Calculations with PW91 in SIESTA were made, one candidate at a time, to find which of 10 crystals that contain aluminium had a formation energy of -0.350 eV/atom within 0.080 eV/atom.

For each candidate the volume per atom was known from earlier calculations, as listed in the following table.

```
candidate,structure,volume per atom (Å³)
Sc2AlGaO6,R3,10.547
Sc4AlInRu2,Pmmm,18.903
AlInCu2O4,P2/m,12.241
Al3Ni2,P-3m1,13.884
Al2CoRu,I4/mmm,12.737
BaAl2SnO6,P4/mmm,11.209
TiAl2Cu,P4/mmm,14.799
AlGaAg2Te4,I-4,31.982
TiAl4W,Amm2,15.772
Al4In2As5P,Cm,25.112
```

Earlier results for crystals that contain aluminium showed that those with a larger volume per atom mostly had a higher formation energy. This guided the choice of candidates. Al3Ni2 came first and gave a formation energy of -0.614 eV/atom. This was too low, so a crystal with a larger volume per atom came next: TiAl2Cu, whose volume per atom was 14.799 Å³. It gave -0.397 eV/atom. The crystal sought had been found, after two runs.